Among 11 crystals that contain boron, the one with a minimum direct gap of 1.547 eV, within 0.300 eV, was sought. The minimum direct gap was calculated for one candidate at a time at the PBE level with PySCF 2.15.1. All calculations were performed on geometries previously relaxed with PBEsol.

The table below summarizes the mean atomic mass of the candidates, which was known prior to the search.

```
candidate    structure  mean atomic mass (u)
B2SbAs             R3m                 54.58
ScB3N4           P-43m                 16.68
BP            wurtzite                 20.89
BN            wurtzite                 12.41
BAs        zinc blende                 42.87
ScBN2             P3m1                 20.95
BSb        zinc blende                 66.28
Ga2InBN4          P3m1                 40.14
InB3N4           P-43m                 25.41
B6As              R-3m                 19.97
BN         zinc blende                 12.41
```

Among crystals that contain boron, a higher mean atomic mass has been found in earlier results to go mostly with a smaller minimum direct gap, and the selection was guided accordingly.

1. The search was started with BAs, giving 3.338 eV.
2. As the value was too high, B2SbAs was taken next because of its higher mean atomic mass of 54.58 u. A value of 1.463 eV was obtained.

Since this result lies within the tolerance, the search was concluded with this crystal.